Target isotopically pure lattice thermal conductivity at 300 K among crystals of space group Cm

The question is which of 13 crystals of space group Cm reaches an isotopically pure lattice thermal conductivity at 300 K of 28.5 W/(m K), within 1.0 W/(m K). I compute the candidates one by one with PBEsol in VASP 6.6.1.

For all candidates, the mean atomic mass is known in advance:

```json
[
  {"candidate": "ZnGaCuSe3", "mean atomic mass (u)": 72.59},
  {"candidate": "Ge3TeSeS", "mean atomic mass (u)": 76.09},
  {"candidate": "AlIn2SbAs2", "mean atomic mass (u)": 88.04},
  {"candidate": "ZnGaAgSe3", "mean atomic mass (u)": 79.98},
  {"candidate": "Al2GaP2N", "mean atomic mass (u)": 33.27},
  {"candidate": "Al2InAsP2", "mean atomic mass (u)": 50.94},
  {"candidate": "Al2GaSb2P", "mean atomic mass (u)": 66.36},
  {"candidate": "Al2GaAsP2", "mean atomic mass (u)": 43.43},
  {"candidate": "AlGa2P2N", "mean atomic mass (u)": 40.40},
  {"candidate": "AlIn2BiAs2", "mean atomic mass (u)": 102.57},
  {"candidate": "AlInBAs3", "mean atomic mass (u)": 62.90},
  {"candidate": "Al2GaSb2As", "mean atomic mass (u)": 73.69},
  {"candidate": "AlGa2AsP2", "mean atomic mass (u)": 50.55}
]
```

Earlier results for crystals of space group Cm show that those with a higher mean atomic mass mostly have a lower isotopically pure lattice thermal conductivity at 300 K. I used this to choose among the candidates.

Starting with Ge3TeSeS, I obtain an isotopically pure lattice thermal conductivity at 300 K of 1.5 W/(m K).

The last result falls short, so I turn to Al2GaP2N, whose mean atomic mass of 33.27 u is lower. This gives 32.9 W/(m K).

From a straight line through the last two points, the target should lie at a mean atomic mass of about 39.27 u. Among the remaining crystals, AlGa2P2N at 40.40 u is closest. It gives 26.1 W/(m K).

The search ends here with no match. Judging by what I have computed and by the rule I followed, the mean atomic mass should lie between 33.27 u and 40.40 u. Among the candidates I have not yet tried, none lies there. Of all the crystals I did compute, AlGa2P2N came closest, with 26.1 W/(m K).